Among 10 crystals that contain iridium, the search is for one with a shear modulus of 29.89 GPa within 2.00 GPa, using SevenNet-0 calculations in SevenNet, one candidate at a time.

Listed below is the volume per atom of every candidate, as obtained in earlier calculations.

```
candidate    structure  volume per atom (Å³)
Ni2IrRuSi4          Pm                 13.24
Nb2IrRuO8         Cmmm                 11.61
CoNi2IrSi4          Pm                 12.62
CoNiIrSi6         P3m1                 13.96
Al5CuIr          P-6m2                 15.14
Ti3Ir3Si2Ge        P-6                 15.02
TiIrRu2O8         Pmmm                 10.88
Ni4Pt3IrSi8         Pm                 13.84
YMgIr             Imma                 20.15
PtIrO4            Cmmm                 11.17
```

Among crystals that contain iridium, a larger volume per atom has mostly gone with a lower shear modulus in earlier results. The choice of candidates follows this trend. The search opens with Ni2IrRuSi4, which gives 50.32 GPa. With the result too high, Al5CuIr is chosen for its larger volume per atom of 15.14 Å³. It yields 29.89 GPa. This crystal is the one the search was looking for, found after two runs.